Which of the crystals that contain silicon has the volume per atom we need

To find a crystal with a volume per atom of 19.78 Å³ (within 0.70 Å³) among 14 crystals that contain silicon, I ran PBE+D3 calculations in CP2K, one candidate after another.

Here are the candidates with their mean atomic mass, which we already know:

| candidate | structure | mean atomic mass (u) |
|---|---|---|
| CdSiAs2 | I-42d | 73 |
| BaSi6 | Cmcm | 44 |
| SrAuSi3 | I4mm | 74 |
| SiGeSn2 | P-4m2 | 85 |
| CaSi6 | Cmcm | 30 |
| SrCdSi3 | I4mm | 57 |
| MgCdSi2As4 | I-4 | 62 |
| Si2Ge3C | Imm2 | 48 |
| SiO2 | fluorite | 20 |
| BaSi2 | P6/mmm | 64 |
| SiO2 | Fddd | 20 |
| Si3GeO8 | C2 | 24 |
| SiC | R-3m | 20 |
| SiO2 | rutile | 20 |

Within crystals that contain silicon, earlier results point to a larger volume per atom for those with a higher mean atomic mass in most cases, so I used that as a guide.

1. First up was MgCdSi2As4, at 23.71 Å³.
2. Since the result is above the target, I picked BaSi6, whose mean atomic mass is lower, at 44 u. It came out at 19.63 Å³.

This crystal fits the target, so no further candidates needed checking.